The search covers 9 crystals that contain tantalum, looking for one with a formation energy of -3.20 eV/atom, within 0.10 eV/atom. Each candidate is calculated separately with PBEsol in Quantum ESPRESSO. Each candidate's mean nearest-neighbour distance has been calculated before. The values are as follows.

```
candidate  structure  mean nearest-neighbour distance (Å)
ZrTa3C4         R-3m                                2.233
K2TaNbO6       Fm-3m                                2.154
TaNbP2          P3m1                                2.399
TiTa2C3         C2/m                                2.177
Sr2TaAlO6      Fm-3m                                2.083
LiTa2InN4      I-4m2                                2.173
Sr2HfTaO6     P4/mmm                                2.183
TaCoNiRu        Pmmm                                2.607
Ta2Nb          P-3m1                                2.822
```

Among crystals that contain tantalum, a larger mean nearest-neighbour distance has mostly gone with a higher formation energy in earlier results, and the search uses this to pick candidates.

We begin with TaCoNiRu. Its formation energy comes out as -0.26 eV/atom.

Since the result is too high, the search turns to Sr2TaAlO6, whose mean nearest-neighbour distance is smaller at 2.083 Å. Its result is -3.18 eV/atom.

This is the crystal the search was looking for, found after two runs.